The target is a bulk modulus of 86.29 GPa, within 5.00 GPa. The candidates are 11 elemental crystals. They are calculated one after the other with PET-MAD-S 1.6 in UPET. For each candidate, the volume per atom is known from earlier calculations. The table shows these values.

```
candidate      volume per atom (Å³)
Pd (hcp)                     15.026
Sb (Pm-3m)                   29.267
Al (hcp)                     16.008
Sb (R-3m)                    31.696
Bi (Pm-3m)                   34.454
Ga (fcc)                     17.823
Sr (bcc)                     55.735
Cu (hcp)                     11.452
Li (bcc)                     21.364
Ag (P6_3/mmc)                17.461
Te (P4/mmm)                  32.443
```

Earlier work on elemental crystals links volume per atom to bulk modulus. A larger volume per atom mostly comes with a lower bulk modulus. The choice of candidates follows this. First comes Sb (Pm-3m). The calculated bulk modulus is 52.81 GPa. Below target. We move to a smaller volume per atom and calculate Ga, at 17.823 Å³. This gives 47.31 GPa. Ga does not follow the rule of thumb. Its result lies further from the target. The volume per atom is clearly not the only factor, and the search goes on. Since the result is too low, the next choice is Cu, with a smaller volume per atom of 11.452 Å³. The calculation gives 137.91 GPa. The last two results, joined by a straight line, suggest a volume per atom of about 15.082 Å³. Next is Pd, whose volume per atom of 15.026 Å³ comes nearest. It gives 169.08 GPa. Contrary to the rule of thumb, Pd moved the result away from the target. The volume per atom does not account for everything. More candidates follow. Since the result is too high, the next choice is Ag, with a larger volume per atom of 17.461 Å³. The calculation gives 83.73 GPa. The result matches the target within the tolerance. The search ends with this crystal after five runs.